Which pressure brings the minimum direct gap of Rb2KNb3O9 (P3m1) to 2.83 eV, within 0.03 eV? Calculations with vdW-DF-cx in SIESTA can answer this. Structural relaxation was carried out separately, with HSE06, prior to these calculations. Calculations can only be run at the following settings: 0, 3, 6 and 12 GPa.

At 3 GPa, the calculation gives 2.64 eV.

The value is below the target. Since one point does not indicate the direction, I tried 6 GPa next, which gave 2.48 eV.

A straight line through the last two runs reaches the target at about -0.6 GPa. The nearest available setting is 0 GPa, which gave 2.81 eV.

This meets the target within the tolerance. The search is complete after three runs.